Using GFN1-xTB in tblite 0.8.0, we look for the pressure that gives Si6GeSn (R3m) a lattice parameter c of 9.718 Å, within 0.006 Å. For this question the available settings are 0, 1, 2 and 3 GPa, and the answer must be drawn from among them.

At 1 GPa, the starting point, the result is 9.800 Å.

It helps here to recall that pressure usually shortens the lattice parameters. The value obtained so far is too high, so the next run uses 2 GPa, on the side this indicates, and yields 9.760 Å.

By a linear estimate from the two latest runs the target lies at about 3.0 GPa, so the next run is made at 3 GPa, the nearest setting available. It gives 9.718 Å.

The target of 9.718 Å is thus met within the tolerance, and the search ends.